# Searching crystals of space group Pmm2 for a crystal with the wanted effective electron mass

Which of 8 crystals of space group Pmm2 has an effective electron mass of 0.22 mₑ, to within 0.02 mₑ? I answer it with PW91 in SIESTA 5.4.2, one candidate after another.

The minimum direct gap of each candidate is known from earlier calculations and appears in the table below.

```
candidate  minimum direct gap (eV)
BaZr2SnO6                      3.1
LiScHf2O6                      3.5
Mg4TeSe2S                      2.0
SrSnS2                         0.5
LiHf2InO6                      2.2
LiHf2GaO6                      1.8
BaZr2PbO6                      3.5
LiHf2AlO6                      2.6
```

I let earlier results for crystals of space group Pmm2 guide the choice. In those, the effective electron mass is mostly larger where the minimum direct gap is larger.

I start with LiScHf2O6, which gives 0.85 mₑ. Too high, so I move to a smaller minimum direct gap. SrSnS2 has 0.5 eV and comes out at 0.21 mₑ. This meets the target 0.22 mₑ within the tolerance, and the search ends with this crystal.